To find the pressure that gives B2PN (Cmm2) a density of 2.20 g/cm³ within 0.01 g/cm³, I ran PBE+D3(BJ) calculations in Quantum ESPRESSO 7.5. The setup allows runs at 0, 1, 2, 3 and 4 GPa and at no other settings.

Starting at 3 GPa gives 2.39 g/cm³. The value so far is too high. Since pressure raises the density, the next run was 1 GPa, which gave 2.27 g/cm³. A straight line through the last two runs reaches the target at about -0.2 GPa. The nearest available setting is 0 GPa, which gives 2.20 g/cm³. The result is within the tolerance. The search is finished after three runs.